At which biaxial strain in the (111) plane does the longitudinal speed of sound of ZnTe (zinc blende) come to 3.774 km/s, within 0.004 km/s? This is determined with PBEsol in Quantum ESPRESSO 7.5. Runs exist for -0.5, 0, +0.5 and +1 % and for no other setting.

A first run at 0 % gives 3.829 km/s.

This is too high, and one run does not show which way to go, so a second run is made at -0.5 %. It gives 3.860 km/s.

From a straight line through the last two results, the target lies at about +0.89 %. We run at +1 %, the nearest setting available, and obtain 3.776 km/s.

This is within tolerance of the target, and the search ends.